# Search among crystals of three elements by band gap

Calculations with HSE06@PBE in GPAW are made, candidate by candidate, to find which of 13 crystals of three elements reaches a band gap of 1.5 eV within 0.1 eV. The calculations were performed on structures relaxed in advance with PBE. Each candidate is listed below with its known mean atomic mass.

```json
[
  {"candidate": "Al5AsP4 (Imm2)", "mean atomic mass (u)": 33},
  {"candidate": "ZnSiO3 (C2/m)", "mean atomic mass (u)": 28},
  {"candidate": "CaBe2P2 (P-3m1)", "mean atomic mass (u)": 24},
  {"candidate": "YAlN2 (Ima2)", "mean atomic mass (u)": 36},
  {"candidate": "Hf2As2S (P-3m1)", "mean atomic mass (u)": 108},
  {"candidate": "Na2ZnO2 (P2_1/c)", "mean atomic mass (u)": 29},
  {"candidate": "HfGeO4 (Pmmn)", "mean atomic mass (u)": 53},
  {"candidate": "Al5As2P3 (Imm2)", "mean atomic mass (u)": 38},
  {"candidate": "HfSn3S8 (R-3m)", "mean atomic mass (u)": 66},
  {"candidate": "MgZnO2 (P4/nmm)", "mean atomic mass (u)": 30},
  {"candidate": "CaZn3O4 (Amm2)", "mean atomic mass (u)": 38},
  {"candidate": "TlBiTe2 (R-3m)", "mean atomic mass (u)": 167},
  {"candidate": "Na3Li3Bi2 (P3m1)", "mean atomic mass (u)": 63}
]
```

A trend is known from earlier results for crystals of three elements: a higher mean atomic mass mostly goes with a smaller band gap. It is applied here to guide the choice.

Calculation of the first candidate, CaZn3O4, yields 2.8 eV. As the last value lies above the target, HfSn3S8, with a higher mean atomic mass of 66 u, follows. It yields 1.5 eV. The crystal sought is thereby found, and no further candidates are examined.